At which pressure does the lattice parameter a of Lu6CdAu (Pm-3) reach 5.79 Å, within 0.01 Å? This is answered by calculations with PET-OMat-S in UPET 0.3.1. The admissible settings are 0, 2, 4 and 6 GPa, and no values between them are computed.

The search starts at 0 GPa. The result there is 5.93 Å. So far the value is too high. It is known that pressure usually shortens the lattice parameters. The search therefore moves to 2 GPa, with the result 5.86 Å.

A straight line through the last two points puts the target near 4.0 GPa. We run at 4 GPa, the nearest available setting, and obtain 5.79 Å. The target is reached within the tolerance after three runs, and the search ends here.